# Uniaxial stress of GeSiC2 (P-6m2) as a function of strain along [0001] under uniaxial stress

Calculations with PBE+D3(BJ) in VASP 6.6.1 were used to find the strain along [0001] under uniaxial stress that brings the uniaxial stress of GeSiC2 (P-6m2) to -0.167 GPa within 0.030 GPa. The computed settings are restricted to -1, -0.5, +0.5 and +1 %.

The initial calculation at +0.5 % yields 0.147 GPa. The result is too high. The side of the next step is fixed by the fact that more stretching needs more tensile stress, and the run at -1 % gave -0.341 GPa.

A straight line through the last two runs reaches the target at about -0.47 %. The nearest available setting is -0.5 %, which gives -0.168 GPa. This is within the tolerance, and the search ends after three runs.